We want to find the biaxial strain in the (0001) plane that brings the minimum direct gap of Li3Sb (P6_3/mmc) to 2.606 eV, within 0.002 eV. The minimum direct gap is calculated with G0W0@PBEsol, using VASP. The crystal structures had been relaxed with PBEsol before these calculations were run. Runs are possible at 0, +1.2, +2.4 and +3.6 % and at no other setting.

The first run, at +1.2 %, gives 2.601 eV.

The value is below the target. With only one run it is not yet clear which direction raises it, so the next run is at 0 %, which gives 2.605 eV. The value falls within the tolerance of the target, which completes the search in two runs.